Selecting a crystal with a target density of states near the Fermi level from crystals of the NiAs type

The question addressed here is which of 8 crystals of the NiAs type has a density of states near the Fermi level of 0.325 states/eV per atom, within 0.007 states/eV per atom. The density of states near the Fermi level is calculated with PBE in FLEUR for one candidate at a time. Before these calculations were carried out, the crystal structures had been relaxed with a different method, r2SCAN. The search can draw on the mean atomic mass, known for every candidate and set out in the table below.

```json
[
  {"candidate": "NbN", "mean atomic mass (u)": 53.46},
  {"candidate": "PtSb", "mean atomic mass (u)": 158.42},
  {"candidate": "SiC", "mean atomic mass (u)": 20.05},
  {"candidate": "AgSn", "mean atomic mass (u)": 113.29},
  {"candidate": "InSe", "mean atomic mass (u)": 96.90},
  {"candidate": "TlSe", "mean atomic mass (u)": 141.68},
  {"candidate": "AuSn", "mean atomic mass (u)": 157.84},
  {"candidate": "InS", "mean atomic mass (u)": 73.44}
]
```

Earlier results for crystals of the NiAs type show that those with a higher mean atomic mass mostly have a higher density of states near the Fermi level, and this trend guides the choice of candidates.

For the first candidate, AgSn, the result is 0.374 states/eV per atom.

With the value too high, the next choice is InSe, which has a lower mean atomic mass of 96.90 u and gives 0.363 states/eV per atom.

Drawing a straight line through the two most recent results places the target near a mean atomic mass of 40.28 u, so NbN, the closest of those left at 53.46 u, is calculated next and yields 0.199 states/eV per atom.

A linear estimate based on the last two results suggests a mean atomic mass of about 86.83 u. Of the remaining crystals, InS (73.44 u) lies nearest to this, and its result is 0.328 states/eV per atom.

This crystal thus meets the target of 0.325 states/eV per atom, which concludes the search.